We want to find the number of layers at which the ionisation energy of AlSe (C2/m) reaches 5.195 eV, within 0.010 eV. To answer this, we run calculations with r2SCAN+D3(BJ) in VASP. Our runs are limited to the settings 1, 2, 3 and 5 layers.

The first run, at 1 layer, gives 5.310 eV.

I start at one end of the range, and the result is too high. This leaves settings on one side only. With 2 layers, the value becomes 5.199 eV.

This meets the target of 5.195 eV within the tolerance, and the search finishes after two runs.